Which pressure gives Cu3AsSe3S (R3m) a mean nearest-neighbour distance of 2.29 Å, within 0.01 Å? To find out, we calculate the mean nearest-neighbour distance with HSE06 in the unnamed code at several settings. Only the settings 0, 1, 2 and 4 GPa are open to calculation, and no values in between can be tried.

The search opens with a run at 0 GPa, which gives 2.33 Å.
So far the value is too high. Physics gives a clear hint here: pressure usually brings the atoms closer together. Following that hint, we move to 1 GPa and obtain 2.32 Å.
A straight line through the last two runs reaches the target at about 4.0 GPa. The nearest setting available is 4 GPa, which gives 2.29 Å.
This is within the tolerance, and the search ends here after three runs.